The aim was to identify the biaxial strain in the (0001) plane at which NiRuBi2 (P-3m1) has a volume per atom of 20.31 Å³, within 0.02 Å³. To this end, MACE-MPA-0 calculations were carried out with MACE. The available settings are restricted to -0.8, 0, +0.8 and +1.6 %.

A first run at −0.8 % gave 20.05 Å³. The value obtained so far was too low. Since stretching a crystal usually gives it more volume, the search moved to +0.8 %, which gave 20.31 Å³. With this value, the target is reproduced within the tolerance, and the search was terminated.